The goal is a Debye temperature of 269.2 K, within 4.0 K, among 10 crystals that contain antimony. We calculate candidates one by one with SevenNet-0 in SevenNet 0.13.0. Below, each candidate comes with its known mean atomic mass.

\begin{tabular}{lrr}
\hline
candidate & structure & mean atomic mass (u) \\
\hline
NiCuPdSb & Pmmm & 88 \\
Ag6SbAsO8 & P23 & 61 \\
In7Ni4Sb & R3m & 97 \\
Y3Ga2Ir2Sb2 & C2/m & 115 \\
Al8SbP7 & Cm & 35 \\
MgZrNi2Sb2 & R3m & 79 \\
Al3InSb2P2 & R3m & 63 \\
AlIn2SbAs2 & Imm2 & 88 \\
Li3LaSbP & P3m1 & 52 \\
BiSbO4 & P2\_1/c & 66 \\
\hline
\end{tabular}

The choice of candidates follows earlier results for crystals that contain antimony, in which those with a higher mean atomic mass mostly show a lower Debye temperature.

For BiSbO4, the first candidate, we get 282.7 K. Since the value is too high, we try MgZrNi2Sb2, which has a higher mean atomic mass (79 u). It gives 269.1 K. This crystal matches the target of 269.2 K, and the search ends.